I sought the pressure at which the lattice parameter a of MgPbS2 (P3m1) comes to 3.8421 Å with a tolerance of 0.0100 Å, running r2SCAN calculations in GPAW at several settings. The available data are limited to the settings 0, 2, 4 and 8 GPa.

The run at 0 GPa, with which I began, gives 4.0832 Å. The value so far is too high. Since pressure usually shortens the lattice parameters, I move to 2 GPa, which gives 4.0148 Å. A linear estimate from the last two results places the target near 7.0 GPa. I therefore ran at 8 GPa, the closest setting available, which gives 3.8411 Å. This meets the target of 3.8421 Å within the tolerance, which concludes the search.

The following table gathers the runs described above in the order in which they were made.

| pressure (GPa) | a (Å) |
|---|---|
| 0 | 4.0832 |
| 2 | 4.0148 |
| 8 | 3.8411 |